The search here runs through 9 crystals of space group I-42d, looking for a band gap of 1.63 eV within 0.07 eV. Each candidate is calculated in turn with r2SCAN+rVV10, using VASP 6.6.1. Before these calculations, the crystal structures had been relaxed with PBE. For every candidate, the mean atomic mass is known in advance, as follows.

```
candidate  mean atomic mass (u)
ZnSiSb2                   84.25
Si2GeN4                   26.40
AgGaS2                    60.43
Hf2GeN4                   69.38
GaAgO2                    52.40
InAlN2                    42.45
AlAgSe2                   73.20
ZnSnSb2                  106.90
AlAgTe2                   97.51
```

Earlier results for crystals of space group I-42d show that those with a higher mean atomic mass mostly have a smaller band gap, which helps guide the choice.

1. To begin, AlAgTe2 is calculated. Its band gap is 1.51 eV.
2. To bring the value up, a crystal with a lower mean atomic mass is chosen: AlAgSe2, at 73.20 u. It gives 1.58 eV.

This crystal fits, and the search ends here.